Our task is to locate the biaxial strain in the (001) plane that brings the minimum direct gap of ZnO (zinc blende) to 0.846 eV, within 0.007 eV, by means of optB88-vdW calculations in SIESTA. Calculations are available only at the following settings: 0, +0.75, +1.5 and +2.25 %.

Starting at 0 %, we obtain 0.905 eV.

The first run was made at the extreme setting, and the value obtained is too high. Only settings on one side remain, so +1.5 % is taken next. It gives 0.828 eV.

The target lies between the results at 0 % and +1.5 %. We therefore try +0.75 %, which lies between them, and obtain 0.865 eV.

Between the neighbouring settings +0.75 % and +1.5 % the result passes through the target value 0.846 eV, but neither setting brings it within the tolerance. The best available choice is +1.5 %, which gives 0.828 eV. A linear estimate between the two results places the target near +1.14 %.